I looked for the biaxial strain in the (010) plane that brings the density of LuVHg (I4mm) to 11.58 g/cm³, within 0.03 g/cm³, using MACE-MPA-0 in MACE. Runs are limited to -3, -2, -1 and 0 %, and no other settings are available.

I started at 0 % and got 11.22 g/cm³. As the value is too low and stretching a crystal usually lowers its density, the search shifts to -2 %. That run gave 11.60 g/cm³. This one is inside the tolerance, which ends the search.